Searching crystals of space group P31m for a target band gap

Question: which of 9 crystals of space group P31m has a band gap of 2.342 eV, within 0.070 eV? The band gap is calculated one candidate at a time with mBJ in VASP. The calculations used structures previously relaxed with r2SCAN.

The table lists the mean atomic mass, known beforehand, for each candidate.

| candidate | mean atomic mass (u) |
|---|---|
| Al2GaIn3Sb6 | 99.89 |
| GaIn5N6 | 60.66 |
| AlGa5N6 | 38.30 |
| Ga6As5N | 67.25 |
| GaIn5As6 | 91.11 |
| Zn6Te5O | 87.19 |
| Zn6Te5S | 88.53 |
| AlIn5N6 | 57.09 |
| AlGa2In3Sb6 | 103.45 |

Among crystals of space group P31m, a higher mean atomic mass has mostly gone with a smaller band gap in earlier results. The search uses this to pick candidates.

1. The first candidate is GaIn5N6. Its band gap comes out as 1.065 eV.
2. The result is too low. Moving to a lower mean atomic mass, AlGa5N6 at 38.30 u gives 3.428 eV.
3. To bring the value down, AlIn5N6 is chosen for its higher mean atomic mass (57.09 u). Result: 1.292 eV.

Outcome of the search: no match. By the guiding rule and the data, the wanted mean atomic mass lies between 38.30 u and 57.09 u, and no untried candidate has a value between these two. Runs made: three runs. Closest value: 1.292 eV, for AlIn5N6.